Among 12 crystals that contain tungsten, one with a formation energy of -0.86 eV/atom (tolerance 0.08 eV/atom) is sought. Each candidate is calculated in turn at the PBE level in VASP 6.6.1.

Values of mean nearest-neighbour distance for each candidate, from earlier calculations, are listed below.

\begin{tabular}{lrr}
\hline
candidate & structure & mean nearest-neighbour distance (Å) \\
\hline
WO3 & Pbca & 1.81 \\
TaWSi4 & Cmmm & 2.66 \\
W2SiGeO8 & Pmmm & 1.89 \\
W3MoO12 & P4 & 1.83 \\
Co6WMo & P4/mmm & 2.54 \\
CrW2O9 & Cmmm & 1.87 \\
WB2 & P6/mmm & 1.97 \\
La2WMoN6 & Pmm2 & 2.02 \\
W2N & R-3m & 2.18 \\
NbW & Cmmm & 2.80 \\
WB2 & P6\_3/mmc & 1.94 \\
TiAl10W & P312 & 2.77 \\
\hline
\end{tabular}

The selection uses a trend from earlier results for crystals that contain tungsten: where the mean nearest-neighbour distance is larger, the formation energy is mostly higher.

For WO3, the first candidate, the calculated formation energy is -2.17 eV/atom. Too low. Moving to a larger mean nearest-neighbour distance, the next run is Co6WMo (mean nearest-neighbour distance 2.54 Å), with a result of -0.03 eV/atom. Fitting a straight line to the last two points, the target corresponds to a mean nearest-neighbour distance near 2.26 Å. W2N, at 2.18 Å, is the nearest candidate left and yields -0.08 eV/atom. The result exceeds the target. The next candidate has a smaller mean nearest-neighbour distance: W3MoO12 (1.83 Å), which gives -2.11 eV/atom. A linear estimate from the last two results gives a mean nearest-neighbour distance of roughly 2.05 Å. The closest remaining candidate is La2WMoN6 (2.02 Å), with a result of -0.96 eV/atom. Search status: closed, no match. Expected mean nearest-neighbour distance of the wanted crystal: 2.02 Å to 2.18 Å, as inferred from the completed runs and the search rule. Untried candidates in this interval: none. Closest result: La2WMoN6, with -0.96 eV/atom.